Finding the pressure at which RbInS2 (I-42d) has the desired effective hole mass

This search concerns RbInS2 (I-42d): which pressure brings its effective hole mass to 0.558 mₑ, within 0.010 mₑ? Each run is a calculation with PBEsol in GPAW 26.7.0. Runs can be carried out at the following settings only: 0, 1.5, 3 and 4.5 GPa.

The search begins at 0 GPa, with a result of 0.758 mₑ. The first value, obtained at the extreme setting, exceeds the target. Only one side is left open, and the next run, with 1.5 GPa, gives 0.663 mₑ. A linear estimate through the two latest runs gives about 3.2 GPa. The run at the nearest setting, 3 GPa, yields 0.605 mₑ. A straight line through the last two runs reaches the target at about 4.2 GPa. The nearest setting available is 4.5 GPa, which gives 0.564 mₑ. The result lies within the tolerance of the target value, so the search is complete after four runs.